At what biaxial strain in the (10-10) plane does Li2TaNbO6 (R-3) attain a strain normal to the plane of -0.606 %, to within 0.100 %? Calculations with PBE in VASP are used to answer this. Calculations are available only at the following settings: -2, -1, +1 and +2 %.

Starting at +2 %, one obtains -1.137 %. So far the value is too low. It is known that a crystal that is stretched in a plane usually gets thinner across it. The search therefore moves to +1 %, and the result is -0.593 %. The result lies within the tolerance, so the search is concluded.